The aim of this search is to find the biaxial strain in the (001) plane at which the volume per atom of FeNi6Pt (Pmm2) reaches 11.712 Å³, within 0.010 Å³. Each run is a MACE-MPA-0 calculation in MACE. The set of settings for which runs can be carried out is fixed to -1.5, -1, -0.5 and 0 %.

The search starts at -1.5 %, where the result is 11.519 Å³.

The next setting follows from the fact that stretching a crystal usually gives it more volume. Since the value so far is too low, the run is made at -0.5 %, and the result is 11.647 Å³.

From the last two runs, a linear estimate puts the target at about +0.01 %. The run is made at 0 %, the nearest available setting, and gives 11.713 Å³.

This value matches 11.712 Å³ within the tolerance, which ends the search.